To find which of 13 crystals that contain arsenic reaches a shear modulus of 15.02 GPa within 2.00 GPa, the candidates are calculated in turn with MACE-MPA-0+D3(BJ) in MACE. Earlier calculations provide the mean nearest-neighbour distance for every candidate, as shown in the following table.

```
candidate         mean nearest-neighbour distance (Å)
Al3AsP2 (P3m1)                                   2.37
Al4Ga2As3P3 (Pm)                                 2.38
MgAsSe3 (R-3)                                    2.42
As2Te2Se (R-3m)                                  2.80
Al2AsCNO (R-3m)                                  1.96
Ga2In2Sb3As (Pm)                                 2.64
Mg3AsP (Cmme)                                    2.57
RuAs2 (Pnnm)                                     2.43
Ga5SbAs2P2 (R3m)                                 2.41
Ga3In2As5 (Cm)                                   2.50
Al2BSbAs2 (Imm2)                                 2.25
GaIn4As5 (Imm2)                                  2.58
Al4SbAs2P (P3m1)                                 2.44
```

For crystals that contain arsenic, earlier results indicate that the shear modulus is mostly lower where the mean nearest-neighbour distance is larger. The search uses this to decide which candidate to try.

The search begins with Ga3In2As5, which gives 25.76 GPa.

The last result exceeds the target, so GaIn4As5 is calculated next, with a larger mean nearest-neighbour distance of 2.58 Å. It gives 21.98 GPa.

The last two results, joined by a straight line, meet the target at a mean nearest-neighbour distance of about 2.73 Å. Of the remaining crystals, As2Te2Se (2.80 Å) is closest. It gives 14.04 GPa.

The search is complete after three runs, because this crystal matches the target within the tolerance.